### The strain along [100] under uniaxial stress at which Ga3Co (P4_2/mnm) reaches a target transverse strain

This section records a search for the strain along [100] under uniaxial stress that brings the transverse strain of Ga3Co (P4_2/mnm) to 0.8 %, with a tolerance of 0.1 %. All runs use SevenNet-l3i5 in SevenNet. Calculations are available only at the following settings: -2, -1, +1 and +2 %.

The search begins at +1 %, which gives -0.4 %. Because a crystal that is stretched in one direction usually shrinks across it, a value that is too low points the search towards -1 %, where the result is 0.4 %.

A linear estimate from the last two runs puts the target at about -2.0 %. The closest setting available is -2 %, and it gives 0.8 %. As this falls within the tolerance, the search is complete.